Task: find the biaxial strain in the (001) plane at which the in-plane stress of Zn9Cd (Amm2) reaches 0.9 GPa, within 0.1 GPa. We answer this with PBEsol calculations in VASP. You can run the calculation at -1.5, -0.75, +0.75 and +1.5 %, but at no other setting.

The search starts at -0.75 %, with a result of -0.7 GPa. So far the result is too low. We use a known fact here: more stretching needs more tensile stress. This points to +0.75 %, which gives 0.9 GPa. That meets the target of 0.9 GPa. No more runs are needed.